## Finding the pressure that gives BaTiS3 (P6_3/mmc) a chosen lattice parameter c

At what pressure does the lattice parameter c of BaTiS3 (P6_3/mmc) come to 5.774 Å, within 0.009 Å? I answered this with PBE calculations in VASP. For this part of the report, the only settings that could be modelled were 0, 1.5, 3, 4.5 and 6 GPa.

Starting at 0 GPa gives a value of 5.845 Å. It is known that pressure usually shortens the lattice parameters. As the result up to this point was too high, this pointed towards 3 GPa, which gave 5.747 Å. The last two runs, joined by a straight line, point to about 2.2 GPa. At 1.5 GPa, the closest setting to that, the value is 5.794 Å. The search found no setting within the tolerance. The results for 1.5 GPa and 3 GPa, which are neighbours, lie on either side of the target of 5.774 Å. Of these, 1.5 GPa is closer, with 5.794 Å. By linear interpolation, the target would be reached at about 2.1 GPa.